**Finding the strain along [110] under uniaxial stress at which Au (fcc) reaches a target transverse strain**

The question is at which strain along [110] under uniaxial stress the transverse strain of Au (fcc) reaches 1.9 %, within 0.2 %. We answer it with PET-OMat-S calculations in UPET 0.3.1. Any run has to use one of -2.4, -1.2, +1.2 and +2.4 %. Settings in between are not available.

The first calculation is at -1.2 %, and it gives 0.6 %. The value so far is too low. Since a crystal that is stretched in one direction usually shrinks across it, the next setting to try is -2.4 %, and it gives 1.9 %. This is close enough to 1.9 %, within the tolerance. The search ends after two runs.